A Debye temperature of 240.38 K, within 6.00 K, is the target of this search among 9 crystals that contain phosphorus. For each candidate, the Debye temperature is obtained from a separate PET-OMat-S calculation in UPET 0.3.1.

For each candidate, the volume per atom obtained in earlier calculations is shown below.

```json
[
  {"candidate": "GaIn5As3P3 (P31m)", "volume per atom (Å³)": 26.989},
  {"candidate": "InBAsP (Pmm2)", "volume per atom (Å³)": 19.309},
  {"candidate": "K2PbP3 (R-3m)", "volume per atom (Å³)": 24.479},
  {"candidate": "In8P3N5 (P3m1)", "volume per atom (Å³)": 19.565},
  {"candidate": "Li5HfP3 (C2/c)", "volume per atom (Å³)": 17.581},
  {"candidate": "Ba4Zn2Bi2AsP (Cm)", "volume per atom (Å³)": 34.699},
  {"candidate": "TaNb3P2N2 (Pm)", "volume per atom (Å³)": 13.761},
  {"candidate": "In4SbAsP2 (C2)", "volume per atom (Å³)": 29.603},
  {"candidate": "In3AsP2 (Cc)", "volume per atom (Å³)": 27.470}
]
```

Earlier results for crystals that contain phosphorus show that those with a larger volume per atom mostly have a lower Debye temperature. This is used to guide the choice of candidates.

The search starts with Ba4Zn2Bi2AsP, which gives 165.07 K.

A smaller volume per atom is sought in the next candidate because the last result lies below the target. This leads to In4SbAsP2, with 29.603 Å³, which gives 237.67 K.

The target is met by In4SbAsP2, with a value of 237.67 K. The search required two runs.